### Identifying a candidate with the required ionisation energy among films that contain phosphorus

Among 9 films that contain phosphorus, one is sought whose ionisation energy equals 6.041 eV to within 0.200 eV. Calculations with r2SCAN in VASP are made for a single candidate at a time. The crystal structures were relaxed beforehand with PBE, a different method from the one used for the values here.

Earlier calculations give the following values of band gap for the candidates.

<table>
<tr><th>candidate</th><th>crystal structure</th><th>film</th><th>band gap (eV)</th></tr>
<tr><td>Al3GaAs3P(11-20)</td><td>R3m</td><td>10.0 Å</td><td>1.17</td></tr>
<tr><td>LiPN2(110)</td><td>I-42d</td><td>9.7 Å</td><td>3.35</td></tr>
<tr><td>AlGaSbP(11-20)</td><td>R3m</td><td>8.3 Å</td><td>1.19</td></tr>
<tr><td>AlP(10-10)</td><td>wurtzite</td><td>13.5 Å</td><td>2.09</td></tr>
<tr><td>Ga5As2P3(100)</td><td>I-4m2</td><td>4.0 Å</td><td>2.04</td></tr>
<tr><td>Al3AsP2(11-20)</td><td>P3m1</td><td>9.9 Å</td><td>1.24</td></tr>
<tr><td>Li2AgP(0001)</td><td>P6_3/mmc</td><td>3.8 Å</td><td>0.29</td></tr>
<tr><td>Al2AsP(11-20)</td><td>R3m</td><td>11.9 Å</td><td>1.44</td></tr>
<tr><td>K3P(0001)</td><td>P6_3/mmc</td><td>20.3 Å</td><td>0.52</td></tr>
</table>

Previous results show a tendency, within films that contain phosphorus, for a larger band gap to go with a higher ionisation energy. This informs the order in which candidates are examined.

A first calculation, for Al3GaAs3P(11-20), returns 5.603 eV. The result lies below the target. The next choice, Al2AsP(11-20), has a larger band gap of 1.44 eV and gives 5.774 eV. A straight line through the two most recent results gives an estimated band gap of 1.86 eV for the target. Ga5As2P3(100), whose band gap of 2.04 eV is the nearest available, gives 5.532 eV. Contrary to expectation, Ga5As2P3(100) takes the value further from the target, which shows that the band gap does not determine everything. The search goes on. With the value below the target, a candidate with a larger band gap is needed, and AlP(10-10) (2.09 eV) gives 5.945 eV. This meets the target of 6.041 eV to within tolerance, and the search among the crystals ends.